### Electron affinity of MoO3 (single layer) versus biaxial strain in its plane: search for a target value

We search for the biaxial strain in its plane that brings the electron affinity of MoO3 (single layer) to 6.60 eV, within 0.01 eV, using PBE calculations in VASP. Structural relaxation preceded these calculations and was done with PBEsol. Runs can be made at 0, +0.75, +1.5 and +2.25 % and at no other settings.

At 0 %, the first run yields 6.80 eV. With the value of the first run too high at the extreme setting, the search can proceed in one direction only. It continues with +1.5 %, giving 6.66 eV.

A linear estimate from the last two runs gives about +2.14 %. The closest setting available is +2.25 %, which yields 6.60 eV. The result meets the target of 6.60 eV within tolerance, so the search stops here, after three runs.